The biaxial strain in the (0001) plane at which Hg3TeSeS (P3m1) attains a chosen volume per atom

Using VASP with PBE, we looked for the biaxial strain in the (0001) plane at which Hg3TeSeS (P3m1) attains a volume per atom of 31.7 Å³, accepting results within 0.1 Å³. Runs are available at -0.8, 0, +0.8 and +1.6 % and at no other settings.

A first run at 0 % returns 31.5 Å³. The value so far is too low. Since stretching a crystal usually gives it more volume, the next run moved to +1.6 %, which gave 32.1 Å³. The linear estimate based on the last two runs is about +0.53 %. Running at +0.8 %, the nearest setting on offer, gives 31.8 Å³. This is within the tolerance of the target value, so the search ends here after three runs.